I want the share of Ge replaced by Si that brings the mean nearest-neighbour distance of KNaGeAs2 (C2) to 2.771 Å, within 0.002 Å, and I find it through PBE calculations in GPAW 26.7.0. Calculations can be run at 0, 25, 50, 75 and 100 %, but not at values in between or beyond these.

The first run, at 75 %, gives 2.749 Å. The value is below the target. With a single run I cannot tell which direction raises it, so I try 100 % next and get 2.745 Å. The last step went the wrong way, so I run at 50 %, on the other side. It gives 2.753 Å. Still short of the target, I go further in the same direction, to 25 %, which gives 2.772 Å. The search is complete after four runs, as the result falls within the tolerance. Between the runs, the value would pass exactly 2.771 Å near 26.3 %.

Below is the full list of runs described above, from first to last.

| share replaced (%) | mean nearest-neighbour distance (Å) |
|---|---|
| 75 | 2.749 |
| 100 | 2.745 |
| 50 | 2.753 |
| 25 | 2.772 |